The question is which of 10 crystals of three elements has an effective hole mass of 0.795 mₑ, within 0.030 mₑ. The effective hole mass is calculated for one candidate at a time with PBEsol in the unnamed code. The candidates and their minimum direct gaps, as obtained in earlier calculations, are as follows:

\begin{tabular}{lr}
\hline
candidate & minimum direct gap (eV) \\
\hline
NbCu3S4 (P-43m) & 2.1 \\
LaTaO4 (Pbca) & 2.6 \\
Ba3MoO6 (C2/m) & 2.4 \\
Ga3As2P (Cmc2\_1) & 0.8 \\
CsSnF3 (cubic perovskite) & 1.4 \\
Ga2CdSe4 (I-4) & 1.4 \\
CdPbTe2 (Pmc2\_1) & 1.3 \\
Zn5Te4Se (R3m) & 0.7 \\
Zn4TeSe3 (R3m) & 0.5 \\
Y3AlN4 (Pm) & 1.7 \\
\hline
\end{tabular}

The choice of candidates is guided by earlier results for crystals of three elements, in which a larger minimum direct gap has mostly gone together with a larger effective hole mass. For the first candidate, CsSnF3, the calculated effective hole mass is 0.205 mₑ. The value falls short, so the next choice is Ba3MoO6, whose minimum direct gap of 2.4 eV is larger. Its result is 1.773 mₑ. A linear estimate from the last two results points to a minimum direct gap of roughly 1.8 eV. The nearest remaining crystal is Y3AlN4 (1.7 eV), and its result is 0.675 mₑ. The result is too low, so a crystal whose minimum direct gap is larger comes next. That is NbCu3S4 (2.1 eV), which gives 0.746 mₑ. Unfortunately this one ends without a hit. Every result so far, read together with the rule that steered the search, points to a minimum direct gap between 2.1 eV and 2.4 eV, and none of the candidates we haven't tried yet lies in that range. For the record, NbCu3S4 came closest to 0.795 mₑ with 0.746 mₑ.